**Determination of the biaxial strain in the (0001) plane that yields a target strain normal to the plane in TiSe2 (CdI2 type)**

We determine the biaxial strain in the (0001) plane at which the strain normal to the plane of TiSe2 (CdI2 type) reaches 0.658 % to within 0.100 %, using r2SCAN+D3(BJ) calculations performed with VASP 6.6.1. The set of settings at which runs were possible comprises -2, -1, +1 and +2 % and no others.

A first calculation is made at +1 %, giving -0.796 %. The current value is too low. As a crystal that is stretched in a plane usually gets thinner across it, the appropriate next setting is -1 %, for which the calculation returned 0.621 %. The value thus meets the target of 0.658 % within the stated tolerance, and the search ends here after two runs.